Using PBE in GPAW, we search for the biaxial strain in the (001) plane at which the mean nearest-neighbour distance of VWN2 (Pmm2) comes to 2.1319 Å, allowing a deviation of 0.0010 Å. The setting must come from the list 0, +0.8, +1.6 and +2.4 %, as these are the only values at which a run is possible.

We start the search at 0 %, which gives 2.1287 Å.

The value so far is too low. Since stretching a crystal usually moves its atoms apart, the next run moves to +0.8 %, which gives 2.1347 Å.

No available setting meets the target of 2.1319 Å. It lies between the results for the neighbouring settings 0 % and +0.8 %, but both miss the tolerance. The search reports +0.8 % as the closest, with 2.1347 Å, and a linear interpolation places the target at about +0.43 %.